Target: a formation energy of -2.377 eV/atom, within 0.100 eV/atom. Candidates: 8 crystals of space group Cmce. Each is calculated in turn with PBE+U in VASP.

Input data: the volume per atom of each candidate, from earlier calculations.

```
candidate    volume per atom (Å³)
Eu3AlBi3                     36.1
Ca2FeF6                      13.5
Ba2FeF6                      16.0
Sr2FeF6                      15.9
KBaNiO3                      17.8
Eu2Al2GaGe4                  21.3
Mn2RuO4                      11.7
Ca4Co2O7                     12.9
```

The choice of candidates relies on earlier results for crystals of space group Cmce. There, the formation energy mostly rises with the volume per atom. Those with a larger volume per atom mostly have a higher formation energy.

First, Sr2FeF6 is tried. Its formation energy is -3.664 eV/atom.

Too low. The next pick is Eu2Al2GaGe4, whose volume per atom is larger, at 21.3 Å³. It gives -0.359 eV/atom.

The last two results define a straight line. It reaches the target near a volume per atom of 18.0 Å³. KBaNiO3 is the nearest candidate left, at 17.8 Å³. It gives -1.871 eV/atom.

The target should lie near a volume per atom of 16.6 Å³, by a straight line through the last two results. Ba2FeF6 has 16.0 Å³, the nearest value left. The calculation gives -3.657 eV/atom.

Outcome: no crystal found. Range expected for the volume per atom: 16.0 Å³ to 17.8 Å³. This range follows from the results so far and the search rule. No untried candidate lies within it. Closest result: -1.871 eV/atom, obtained for KBaNiO3. Runs made in total: four runs.